The question addressed is at which pressure the mean nearest-neighbour distance of AlInSbP (Pmm2) reaches 2.4920 Å, within 0.0010 Å. This is answered by PBEsol calculations in GPAW. Calculations can be carried out only at the following settings: 0, 0.5, 1 and 2 GPa.

A first run was made at 0 GPa, giving 2.5187 Å. Because pressure usually brings the atoms closer together, a value that is too high indicates on which side the next setting should lie. The run is therefore made with 0.5 GPa. It gives 2.5116 Å. Drawing a straight line through the last two results gives about 1.88 GPa for the target. At 2 GPa, the nearest setting available, 2.4918 Å was found. The result lies within the tolerance of the target, and no further runs are made. In total, three runs were required.